**Tuning the mean nearest-neighbour distance of HfWO4 (Cmmm) by biaxial strain in the (001) plane**

Search for the biaxial strain in the (001) plane that brings the mean nearest-neighbour distance of HfWO4 (Cmmm) to 2.0551 Å, within 0.0020 Å. The values are calculated with PBE in VASP. Runs can be made only at -2.4, -1.2, 0, +1.2 and +2.4 %. Settings in between cannot be run.

The search begins at 0 %, with a result of 2.0447 Å. Because stretching a crystal usually moves its atoms apart and the current value is too low, the next setting to try is +2.4 %. This yields 2.0624 Å.

From the last two runs, a straight line puts the target at about +1.4 %. At +1.2 % the value is 2.0539 Å. That meets the tolerance, and the search stops after three runs.